### Locating the pressure at which NbSi4Ge2C3 (P3m1) reaches the wanted mean nearest-neighbour distance

Goal: find the pressure at which the mean nearest-neighbour distance of NbSi4Ge2C3 (P3m1) reaches 2.0578 Å, within 0.0030 Å. We run PBEsol calculations in GPAW. The only settings we can calculate are 0, 3, 6, 9 and 12 GPa.

We begin with 0 GPa, which yields 2.0831 Å.

We know that pressure usually brings the atoms closer together. With the value too high, the next setting is 3 GPa, and it returns 2.0658 Å.

Still short of the target after a step in the right direction. A run further on, at 6 GPa, gives 2.0506 Å.

Between the neighbouring settings 3 GPa and 6 GPa, the result passes 2.0578 Å, but neither run lands within the tolerance. The closest setting is 6 GPa with 2.0506 Å. A linear estimate places the target at roughly 4.6 GPa.